Search for a target effective electron mass among crystals that contain hydrogen

We search 14 crystals that contain hydrogen for an effective electron mass of 0.471 mₑ, allowing a tolerance of 0.020 mₑ. Each candidate is treated individually with GPAW at the GLLB-SC level. The crystal structures entering these calculations had been optimized with PBEsol.

The band gap of each candidate, known from earlier calculations, is listed below.

<table>
<tr><th>candidate</th><th>band gap (eV)</th></tr>
<tr><td>Ca3Ga3Ge2SnH3 (R3)</td><td>1.0</td></tr>
<tr><td>RbCdH2I3O (Cc)</td><td>4.4</td></tr>
<tr><td>BaAlSiH (P3m1)</td><td>1.6</td></tr>
<tr><td>CsCaH3 (cubic perovskite)</td><td>6.5</td></tr>
<tr><td>LiH2N (I-4)</td><td>6.4</td></tr>
<tr><td>Mg3AsH3 (Pm-3m)</td><td>4.4</td></tr>
<tr><td>AgHS (Pmc2_1)</td><td>2.1</td></tr>
<tr><td>AlH3 (R-3c)</td><td>5.5</td></tr>
<tr><td>Sr3ReH7 (P6_3/mmc)</td><td>2.5</td></tr>
<tr><td>SrAlGeH (P3m1)</td><td>1.6</td></tr>
<tr><td>Mg4H5F3 (Imm2)</td><td>8.3</td></tr>
<tr><td>Mg3CdH5F3 (Amm2)</td><td>5.2</td></tr>
<tr><td>SrH2 (Pnma)</td><td>6.1</td></tr>
<tr><td>Mg3CdH6F2 (Amm2)</td><td>5.3</td></tr>
</table>

As earlier results for crystals that contain hydrogen show, candidates whose band gap is larger usually have an effective electron mass that is larger as well. The search is steered by this trend. The search starts with AlH3, which gives 0.399 mₑ. With the result too low, CsCaH3 is selected for its larger band gap (6.5 eV). Its calculated value is 0.476 mₑ. Accordingly, this is the crystal in question, and the search ends here.